# Finding the strain along [0001] under uniaxial stress that gives Ga3In4As6P (R3m) the volume per atom we want

We now use VASP and r2SCAN to find out at what strain along [0001] under uniaxial stress the volume per atom of Ga3In4As6P (R3m) comes to 25.491 Å³, allowing a tolerance of 0.010 Å³. Each calculation has to use one of the settings listed here: -1.5, -1, -0.5 and 0 %.

Our first calculation is at -1.5 %. The result is 25.419 Å³. With the value currently too low, we can use the fact that stretching a crystal usually gives it more volume. This points us to -1 %, which gives 25.490 Å³. That falls within the tolerance, and the search is complete.